### Picking from films with (001) faces by ionisation energy

Candidates are 15 films with (001) faces. Want ionisation energy at 4.97 eV, within 0.10 eV. PBEsol in GPAW 26.7.0, one at a time. Note on geometry. Relaxed earlier with PBE, a different method.

Band gap of the candidates, from earlier calculations:

```json
[
  {"candidate": "TlCl(001)", "crystal structure": "rock salt", "film": "13.1 Å", "band gap (eV)": 2.9},
  {"candidate": "KIO4(001)", "crystal structure": "I4_1/a", "film": "13.0 Å", "band gap (eV)": 2.6},
  {"candidate": "ScN(001)", "crystal structure": "rock salt", "film": "4.5 Å", "band gap (eV)": 0.4},
  {"candidate": "ZrGeSO3(001)", "crystal structure": "–", "film": "11 Å, S at the surface", "band gap (eV)": 1.0},
  {"candidate": "RuP4(001)", "crystal structure": "P-1", "film": "11.7 Å", "band gap (eV)": 0.2},
  {"candidate": "WPbO4(001)", "crystal structure": "I4_1/a", "film": "9.2 Å", "band gap (eV)": 3.1},
  {"candidate": "PbS(001)", "crystal structure": "rock salt", "film": "6.0 Å", "band gap (eV)": 1.6},
  {"candidate": "Ge3SO5(001)", "crystal structure": "–", "film": "11 Å, S at the surface", "band gap (eV)": 1.6},
  {"candidate": "SnF2(001)", "crystal structure": "P4_12_12", "film": "8.5 Å", "band gap (eV)": 3.9},
  {"candidate": "SiGe6(001)", "crystal structure": "C2/m", "film": "9.2 Å, H-capped", "band gap (eV)": 0.7},
  {"candidate": "HfO2(001)", "crystal structure": "P2_1/c", "film": "13.2 Å", "band gap (eV)": 3.7},
  {"candidate": "MgC2(001)", "crystal structure": "I4/mmm", "film": "5.6 Å", "band gap (eV)": 3.3},
  {"candidate": "TaNO(001)", "crystal structure": "P2_1/c", "film": "10.3 Å", "band gap (eV)": 1.8},
  {"candidate": "PbF2(001)", "crystal structure": "Pnma", "film": "11.5 Å", "band gap (eV)": 4.2},
  {"candidate": "Cd2P3Cl(001)", "crystal structure": "C2/c", "film": "3.8 Å", "band gap (eV)": 1.6}
]
```

We pick using a trend seen before in films with (001) faces. Those with a larger band gap mostly have a higher ionisation energy. The trend is not assumed beyond films with (001) faces.

Run 1 is Ge3SO5(001). Its ionisation energy comes out at 6.65 eV. Over target, so smaller band gap next. Candidate RuP4(001), band gap 0.2 eV. Result: 5.01 eV. This is the one. We stop here.